We are looking for a crystal among 10 crystals that contain copper whose density is 18.22 g/cm³, give or take 0.20 g/cm³. Each candidate is calculated separately with TM in VASP 6.6.1. The table below lists the mean atomic mass of each candidate, which is already known.

| candidate | structure | mean atomic mass (u) |
|---|---|---|
| Ga2CuAgSe4 | I-4 | 78.34 |
| AlCuRh2 | P4/mmm | 74.09 |
| MgCuSb | half-Heusler | 69.87 |
| AlCd2CuSe4 | I-4 | 78.90 |
| Ga2CuPSe2 | I-4m2 | 65.32 |
| CuAg2 | I4/mmm | 93.10 |
| Al2Cu | antifluorite | 39.17 |
| AlCdCuHgSe4 | I-4 | 89.93 |
| CaCu2Ge2 | I4/mmm | 62.49 |
| CuPt2 | I4/mmm | 151.24 |

Among crystals that contain copper, a higher mean atomic mass mostly goes with a higher density, according to earlier results. That helps us decide which candidate to try.

The first candidate is CuAg2, and its density comes out as 10.31 g/cm³.

Too low. We pick CuPt2, whose mean atomic mass is higher at 151.24 u, and obtain 18.15 g/cm³.

With this result, the crystal we were after has been found.